This study addressed the pressure required for a minimum direct gap of 2.484 eV in CaSn2PbO6 (P4/mmm), within 0.060 eV. The minimum direct gap was calculated with PBE using VASP. Only the settings 0, 4, 8, 12 and 16 GPa were available for the calculations.

At 0 GPa, the initial run resulted in 2.105 eV. An extreme setting was used first, and its result was too low. This left settings on one side only. Of these, 8 GPa was calculated next, with a result of 2.767 eV. A straight line through the last two runs reached the target at about 4.6 GPa. The nearest available setting, 4 GPa, gave 2.450 eV. The target of 2.484 eV was thus met within the tolerance, and no further runs were made.

For reference, the complete set of runs is tabulated below in the order of execution.

```
pressure (GPa),minimum direct gap (eV)
0,2.105
8,2.767
4,2.450
```